# Finding the right share of Cu replaced by Fe for a chosen lattice parameter a in ZnCu (CsCl type)

We set out to find which share of Cu replaced by Fe gives ZnCu (CsCl type) a lattice parameter a of 2.9020 Å, within 0.0008 Å, by calculating with PBEsol in Quantum ESPRESSO. The calculations can only be run at a fixed set of settings, however: 0, 6.25, 12.5 and 25 %.

At 25 %, the starting point, the result is 2.8894 Å.

The search began at an extreme setting, and the result came out too low. That leaves settings on one side only. Trying 6.25 % next gives 2.9023 Å.

That lies within the tolerance, and no further runs are needed.